We look for a crystal among 15 crystals that contain gallium with a band gap of 2.69 eV, to within 0.10 eV. Each run covers one candidate, with LDA in VASP. The formation energy of each candidate is known from earlier calculations:

| candidate | structure | formation energy (eV/atom) |
|---|---|---|
| GaSb2AsP2 | P3m1 | 0.15 |
| Mn6ZnGaN2 | Fm-3m | -0.44 |
| Ga2In4As3P3 | Cm | -0.24 |
| GaAlSb2 | R-3m | 0.02 |
| Ga2SbAsN2 | P3m1 | 0.08 |
| Ga5As4P | I-4 | -0.34 |
| Cs2Ga2Br3F3 | R3m | -2.04 |
| Sc4GaN5 | C2/m | -1.89 |
| Al3GaSbAs3 | Cm | -0.34 |
| Lu6AlGaO12 | R-3 | -3.67 |
| GaSi | rock salt | 0.26 |
| Sc3GaIn2N6 | C2/m | -1.14 |
| GaIn4CuO8 | F-43m | -1.71 |
| ScGaN2 | Cm | -1.34 |
| Al7GaAs8 | Pm | -0.45 |

Earlier results for crystals that contain gallium show that those with a higher formation energy mostly have a smaller band gap. This guides the choice.

Run 1, GaAlSb2: 0.00 eV.

Since the value is too low, we pick Cs2Ga2Br3F3, whose formation energy is lower at -2.04 eV/atom. The result is 2.65 eV.

The target of 2.69 eV is met, and the search ends with this crystal.